Calculations with PBE+SOC in SIESTA were used to find, among 14 crystals of three elements, one whose mean nearest-neighbour distance is 2.89 Å, within 0.05 Å. One candidate was calculated at a time. The following table lists the mean atomic mass of each candidate, as already known:

<table>
<tr><th>candidate</th><th>mean atomic mass (u)</th></tr>
<tr><td>K4I3Cl (Pm-3m)</td><td>72</td></tr>
<tr><td>K2ICl (P4/mmm)</td><td>60</td></tr>
<tr><td>RbCdF3 (cubic perovskite)</td><td>51</td></tr>
<tr><td>CsCaF3 (cubic perovskite)</td><td>46</td></tr>
<tr><td>RbKCl2 (P4/mmm)</td><td>49</td></tr>
<tr><td>SrTiO3 (P4mm)</td><td>37</td></tr>
<tr><td>Tl3BrCl2 (P-6m2)</td><td>127</td></tr>
<tr><td>Ga2PN (P3m1)</td><td>46</td></tr>
<tr><td>LiAgTe (P4/nmm)</td><td>81</td></tr>
<tr><td>BaTiO3 (R3m)</td><td>47</td></tr>
<tr><td>K2HgO2 (I4/mmm)</td><td>62</td></tr>
<tr><td>CsHgF3 (cubic perovskite)</td><td>78</td></tr>
<tr><td>K4ICl3 (Pm-3m)</td><td>49</td></tr>
<tr><td>NaClF2 (R-3m)</td><td>24</td></tr>
</table>

In the search, use was made of earlier results for crystals of three elements, which show that a larger mean nearest-neighbour distance is mostly found together with a higher mean atomic mass.

A value of 2.06 Å was obtained for BaTiO3, the first candidate. Too low a result was obtained, and the next candidate, LiAgTe, was picked for its higher mean atomic mass of 81 u. Its result is 2.87 Å. The tolerance is met, so this is the crystal that was being looked for.